### Finding the pressure that gives CsInSO (Pmm2) the band gap we want

Our task is to find the pressure at which CsInSO (Pmm2) has a band gap of 0.293 eV, within 0.010 eV. We shall do this by running PBE+D3 calculations in CP2K. A separate method, PBE, was used to relax the crystal structures before these calculations were run. Each calculation has to use one of the settings listed here: 0, 1.5, 3 and 4.5 GPa.

Starting at 0 GPa, we obtain 0.188 eV.

Our first run sat at one end of the range of settings, and the value it gave was too low. The only way forward is towards the other end, so we try 1.5 GPa next and obtain 0.265 eV.

We are getting closer, but not yet there. Going further, to 3 GPa, gives 0.326 eV.

Between the neighbouring settings 1.5 GPa and 3 GPa, the result passes the target of 0.293 eV, yet neither lands within the tolerance. The search therefore ends without a match. The nearest result is 0.265 eV, for 1.5 GPa, and interpolating in a straight line puts the target at about 2.2 GPa.

The runs discussed above are collected in the table below, in the order in which they were carried out.

<table>
<tr><th>pressure (GPa)</th><th>band gap (eV)</th></tr>
<tr><td>0</td><td>0.188</td></tr>
<tr><td>1.5</td><td>0.265</td></tr>
<tr><td>3</td><td>0.326</td></tr>
</table>